This memo describes a search among 8 crystals of space group P3m1 for a crystal whose elastic constant C13 is 37.21 GPa, within 4.00 GPa. Each candidate is calculated in turn with PET-MAD-S 1.6 in UPET 0.3.1. For each candidate, the mean nearest-neighbour distance has been calculated before. These values are collected in the table below.

\begin{tabular}{lr}
\hline
candidate & mean nearest-neighbour distance (Å) \\
\hline
Ga2BSb2As & 2.3548 \\
ZrSi4C5 & 1.9161 \\
Si5Sn6C & 2.4739 \\
Nb5MoB3C3 & 2.2271 \\
LiInSe2 & 2.5266 \\
Zn5HgTe3S3 & 2.4679 \\
ZrTaNb4N6 & 2.2066 \\
HfTi4NbC6 & 2.1995 \\
\hline
\end{tabular}

Earlier results for crystals of space group P3m1 show that those with a larger mean nearest-neighbour distance mostly have a lower elastic constant C13. This guides the choice of candidates. A first calculation for ZrSi4C5 gives an elastic constant C13 of 66.04 GPa. Since the value is too high, the next choice is HfTi4NbC6, with a larger mean nearest-neighbour distance of 2.1995 Å. The result is 134.51 GPa. For HfTi4NbC6, the value moved away from the target rather than toward it. The mean nearest-neighbour distance is therefore not all that counts, and the search goes on. Since the value is too high, the next choice is Si5Sn6C, with a larger mean nearest-neighbour distance of 2.4739 Å. The result is 37.54 GPa. That value is close enough to 37.21 GPa, so this crystal is the one sought, found after three runs.